One at a time, candidates from 10 films that contain chlorine are calculated with PBE in VASP 6.6.1 until one shows an electron affinity of 3.411 eV, within 0.090 eV. From earlier calculations, the band gaps of the candidates are as follows.

| candidate | crystal structure | film | band gap (eV) |
|---|---|---|---|
| K2NaCl3(110) | I4/mmm | 9.3 Å | 4.808 |
| CaCdAsCl(11-20) | P-6m2 | 4.7 Å | 1.994 |
| BaSrCl4(110) | – | 10 Å, Sr at the surface | 4.563 |
| K5BrCl4(11-20) | R-3m | 4.6 Å | 4.241 |
| Na2MnCl4(010) | Pbam | 18.1 Å | 2.079 |
| Rb2BrCl(110) | P4/mmm | 8.7 Å | 3.786 |
| Ca2ClF3(010) | – | 8 Å, Cl at the surface | 3.457 |
| Ag3BrCl2(100) | Immm | 4.0 Å | 2.037 |
| CsAg2Cl3(001) | – | 11 Å, Ag at the surface | 1.367 |
| Na5Br4Cl(100) | I4/mmm | 6.3 Å | 3.321 |

Since earlier results for films that contain chlorine mostly pair a larger band gap with a smaller electron affinity, the candidates are chosen accordingly.

The search starts with K5BrCl4(11-20), which gives 1.574 eV. The result is too low. The next candidate therefore has a smaller band gap: Na2MnCl4(010), at 2.079 eV, which gives 3.425 eV. It is thus the crystal that was looked for.